We determine the shear strain between [110] and [001] at which the minimum direct gap of InP (zinc blende) reaches 1.275 eV within 0.010 eV, using HSE06 calculations in VASP. Crystal structures were relaxed beforehand with r2SCAN. Calculations are available only at the following settings: 0, +1.2, +2.4 and +3.6 %.

Starting at 0 %, the calculation returns 1.392 eV. With the first result, obtained at the end of the range, exceeding the target, the remaining candidates all lie on one side. +1.2 % follows and yields 1.351 eV. The linear estimate is +3.4 %. The nearest setting, +3.6 %, is calculated next and gives 1.254 eV. The results at +1.2 % and +3.6 % bracket the target. A run at +2.4 %, between them, yields 1.305 eV. The target of 1.275 eV falls between the results of the adjacent settings +2.4 % and +3.6 %, and neither result lies within the tolerance, so no setting qualifies. The best available is +3.6 %, giving 1.254 eV. Interpolating linearly gives an estimate of about +3.1 %.